For Sn (diamond), the thickness of a hydrogen-capped film with (110) faces is varied until the ionisation energy equals 4.451 eV within 0.020 eV. Each run is a PBEsol calculation in GPAW. Calculations can be carried out for 4.6, 6.9, 9.2 and 11.5 Å only, and at no other setting.

The search starts at 4.6 Å, which gives 4.886 eV. Result of the first run, made at an extreme setting: too high. This leaves settings on one side only. 9.2 Å is run next and gives 4.508 eV. Continuing in the same direction, the run at 11.5 Å gives 4.446 eV. The target of 4.451 eV is met within tolerance, and the search stops here.